For YScN2 (C2/m), the task is to tune the biaxial strain in the (001) plane until the density is 5.18 g/cm³, within 0.01 g/cm³. Each setting is calculated with PBEsol in VASP 6.6.1. We can run the calculation at 0, +1, +2 and +3 %, but not at settings between these values.

The search begins at 0 %, with a result of 5.26 g/cm³.
Our current value was too high. Physics helps here: stretching a crystal usually lowers its density. That fixes the side of the next setting, +2 %, and the run there gave 5.10 g/cm³.
A straight line through the last two runs reaches the target at about +1.0 %. The nearest setting available is +1 %, and it gives 5.18 g/cm³.
This lies close enough to the target value of 5.18 g/cm³, so no further runs are needed.